We searched among 8 crystals that contain titanium for one with a density of 6.1 g/cm³, within 0.1 g/cm³, calculating the density of one candidate at a time with PBE+D4 in the unnamed plane-wave code.

For every candidate, the mean atomic mass had been known beforehand. The table below gave it.

```
candidate                  mean atomic mass (u)
TiTe2 (CdI2 type)                           101
TiC (rock salt)                              30
BaTiO3 (cubic perovskite)                    47
TiSi2 (Cmcm)                                 35
TiO2 (I4_1/amd)                              27
TiSi2 (Fddd)                                 35
TiCo (CsCl type)                             53
BaTiO3 (P4mm)                                47
```

Among crystals that contain titanium, earlier results showed that the density was mostly higher where the mean atomic mass was higher. The search followed this trend. The search started with TiTe2. Its density was 6.5 g/cm³. Since the last result was too high, a candidate with a lower mean atomic mass was taken. For TiCo (53 u), 6.8 g/cm³ was obtained. Against expectation, TiCo took the result further from the target. This showed that more than mean atomic mass was involved, and the search continued. Since the last result was too high, a candidate with a lower mean atomic mass was taken. For TiSi2 (Cmcm) (35 u), 4.2 g/cm³ was obtained. The last value fell short of the target, so BaTiO3 (cubic perovskite), with its higher mean atomic mass of 47 u, was calculated next, giving 6.1 g/cm³. This crystal fell within the tolerance, so the search was complete after four runs.